# Selection from crystals that contain cadmium by mean nearest-neighbour distance

Calculations with PBE (Quantum ESPRESSO 7.5) were run on one candidate after the other to find which of 10 crystals that contain cadmium has a mean nearest-neighbour distance of 1.96 Å, with a tolerance of 0.05 Å. Each candidate's mean atomic mass, known before the search, is shown below.

| candidate | structure | mean atomic mass (u) |
|---|---|---|
| Cd4Se3S | Cm | 90 |
| CdFe4GeO8 | F-43m | 38 |
| YCd2 | P6/mmm | 105 |
| MnCdSe2 | R-3m | 81 |
| Cd7Te6Se | R-3m | 117 |
| Cd2SO4 | P2/c | 46 |
| RbCdF3 | cubic perovskite | 51 |
| ZnCdSiGeO6 | R3 | 37 |
| SrCd2Si2 | P-3m1 | 74 |
| MgZn3Cd2O6 | P31m | 45 |

In earlier results for crystals that contain cadmium, a higher mean atomic mass usually came with a larger mean nearest-neighbour distance. Candidates were selected with this in mind.

The first candidate is ZnCdSiGeO6, with a calculated mean nearest-neighbour distance of 1.88 Å.

Below target. Next is MgZn3Cd2O6, chosen for its higher mean atomic mass (45 u), with the result 2.02 Å.

The value lies above the target. The search therefore moves to CdFe4GeO8, whose mean atomic mass of 38 u is lower, and obtains 1.96 Å.

The search thus ends with this crystal, which meets the target within the tolerance.